Picking one of the crystals that contain tellurium by its formation energy

The goal is a formation energy of −0.460 eV/atom, within 0.020 eV/atom, among 11 crystals that contain tellurium. The candidates are calculated one by one with PET-OMat-S in UPET. For guidance, the table below gives the known mean atomic mass of each candidate.

```json
[
  {"candidate": "SnPb3TeSe2S", "structure": "Fmmm", "mean atomic mass (u)": 132.24},
  {"candidate": "Ag3SbTe4", "structure": "Pm-3m", "mean atomic mass (u)": 119.47},
  {"candidate": "MgCdHgTe3", "structure": "P3m1", "mean atomic mass (u)": 120.02},
  {"candidate": "Ge6SnPbTe8", "structure": "Cm", "mean atomic mass (u)": 111.41},
  {"candidate": "MgHg2Te3", "structure": "Imm2", "mean atomic mass (u)": 134.71},
  {"candidate": "Mg3CdTe2Se2", "structure": "Pmmm", "mean atomic mass (u)": 74.81},
  {"candidate": "TiPdTe2S2", "structure": "P2/m", "mean atomic mass (u)": 78.93},
  {"candidate": "Al2TeSe4", "structure": "I4/m", "mean atomic mass (u)": 71.06},
  {"candidate": "Cd2TeSe", "structure": "P-4m2", "mean atomic mass (u)": 107.85},
  {"candidate": "Zn4Cd4TeSeS6", "structure": "Fmm2", "mean atomic mass (u)": 69.38},
  {"candidate": "Al6Ag2As3PTe4", "structure": "Fmm2", "mean atomic mass (u)": 71.49}
]
```

For crystals that contain tellurium, earlier results suggest that the mean atomic mass and the formation energy mostly rise together, so those with a higher mean atomic mass tend to have a higher formation energy. This guides the choice. A first calculation for MgHg2Te3 gives a formation energy of −0.389 eV/atom. Because the result is too high, we choose SnPb3TeSe2S next, whose mean atomic mass of 132.24 u is lower. Its value is −0.474 eV/atom. This crystal meets the tolerance, and the search closes after two runs.